## Searching among single layers for a chosen ionisation energy

An ionisation energy of 5.49 eV, within 0.10 eV, is the target. The 9 candidates are single layers, and each is calculated individually with HSE06@PBE in GPAW. The crystal structures had been relaxed with r2SCAN before these calculations.

The band gap of each candidate is known from earlier calculations. The following table lists these values.

```json
[
  {"candidate": "HgBr2", "band gap (eV)": 3.28},
  {"candidate": "InBr3", "band gap (eV)": 4.15},
  {"candidate": "GeAs", "band gap (eV)": 2.13},
  {"candidate": "CsF", "band gap (eV)": 6.14},
  {"candidate": "BiBrO", "band gap (eV)": 3.35},
  {"candidate": "HgI2", "band gap (eV)": 2.82},
  {"candidate": "Nb2WSe6", "band gap (eV)": 0.44},
  {"candidate": "Bi", "band gap (eV)": 1.03},
  {"candidate": "HgCl2", "band gap (eV)": 3.82}
]
```

For single layers, earlier results link band gap and ionisation energy. Those with a larger band gap mostly have a higher ionisation energy. This relation guides the choice. The first calculation is for BiBrO. It yields an ionisation energy of 7.93 eV. Since the result lies above the target, a crystal with a smaller band gap is taken next: Nb2WSe6, at 0.44 eV, which gives 5.48 eV. This value is within the tolerance. The search thus ends after two runs with this crystal.